Search among 9 crystals that contain silicon for a Young's modulus of 164.1 GPa within 6.0 GPa, calculating one candidate at a time with PBE in the unnamed code. The table gives the volume per atom of each candidate, taken from earlier calculations.

| candidate | volume per atom (Å³) |
|---|---|
| TaWSi2Ge2 (C2/m) | 15.05 |
| SiSn7 (P3m1) | 34.48 |
| SrSi2 (P4_332) | 23.50 |
| SiSn (Pmma) | 27.71 |
| Si9C (I-4m2) | 18.17 |
| ZrSiN2O (P2_1) | 16.08 |
| Si3Ge2 (Imm2) | 21.64 |
| Si14Ge4SnC (P1) | 20.33 |
| ZrTiSi2Ge2 (F222) | 16.39 |

For crystals that contain silicon, earlier results link a larger volume per atom mostly to a lower Young's modulus, which guides the next choice. The first candidate, Si3Ge2, gives 137.1 GPa. The result is too low, so Si14Ge4SnC follows, its volume per atom smaller at 20.33 Å³. Result 145.6 GPa. Linear estimate from the last two results: volume per atom about 17.48 Å³. Closest remaining is Si9C, at 18.17 Å³, giving 162.7 GPa. That meets the target. The search ends with this crystal after three runs.